### Selecting among chlorine-doped crystals that contain sulfur by change in volume per atom

Which of 11 chlorine-doped crystals that contain sulfur has a change in volume per atom of 0.64 %, within 0.08 %? To answer this, the change in volume per atom is calculated with GFN1-xTB in tblite for one candidate after another. Previous calculations provide the distance to the site's neighbours for all candidates, summarised here.

```
candidate  crystal structure                                                                defect  mean distance to neighbours (Å)
Nb3S4                 P6_3/m                                            Cl-doped, cell of 28 atoms                            2.746
MoSeS                   C2/m                                            Cl-doped, cell of 24 atoms                            2.856
TiNbS4                  Cmmm                                            Cl-doped, cell of 24 atoms                            2.701
W2Se3S                  P3m1                                            Cl-doped, cell of 24 atoms                            2.558
W3Se2S4                 P3m1                                            Cl-doped, cell of 36 atoms                            2.596
WS2                 P6_3/mmc    Cl-doped, +3% biaxial strain in the (0001) plane, cell of 24 atoms                            2.617
WMoSe2S2                P3m1  Cl-doped, +1.5% biaxial strain in the (0001) plane, cell of 24 atoms                            2.531
W2Mo2SeS7                 Cm                                            Cl-doped, cell of 24 atoms                            2.729
TaMo3S8                P-6m2                                            Cl-doped, cell of 36 atoms                            2.766
ZrW3S8                 P-6m2                                            Cl-doped, cell of 36 atoms                            2.630
Mo6SnS8                  R-3                                            Cl-doped, cell of 30 atoms                            2.663
```

Among chlorine-doped crystals that contain sulfur, a larger distance to the site's neighbours has mostly gone together with a larger change in volume per atom in earlier results, and the search uses this to choose the next candidate.

The first candidate is Cl-doped W2Mo2SeS7, and its change in volume per atom comes out at 1.31 %. This is too high, so the next candidate has a smaller distance to the site's neighbours: Cl-doped Mo6SnS8, whose distance to the site's neighbours is 2.663 Å. It gives 1.00 %. A straight line through the last two results puts the target at a distance to the site's neighbours of about 2.586 Å. Of the candidates left, Cl-doped W3Se2S4 comes nearest, at 2.596 Å, and it gives 0.69 %. This crystal meets the requirement, and the search ends here.